### Target Fermi velocity of Ni2AgSn (Heusler) and the corresponding biaxial strain in the (111) plane

Calculations with PBE in the unnamed code were used to find the biaxial strain in the (111) plane at which Ni2AgSn (Heusler) attains a Fermi velocity of 5.98 ×10⁵ m/s, within 0.01 ×10⁵ m/s. Calculations can be performed only at the following settings: 0, +0.8, +1.6 and +2.4 %.

The search was begun at 0 %, where 6.06 ×10⁵ m/s was obtained.

With the first run placed at the end of the range and its value found to be too high, the settings on one side were excluded. The calculation at +1.6 % followed and gave 5.90 ×10⁵ m/s.

By a linear estimate, the target is reached at about +0.80 %. The run at the nearest setting, +0.8 %, yielded 5.98 ×10⁵ m/s.

The value agrees with the target of 5.98 ×10⁵ m/s within the tolerance, and the search was therefore stopped after three runs.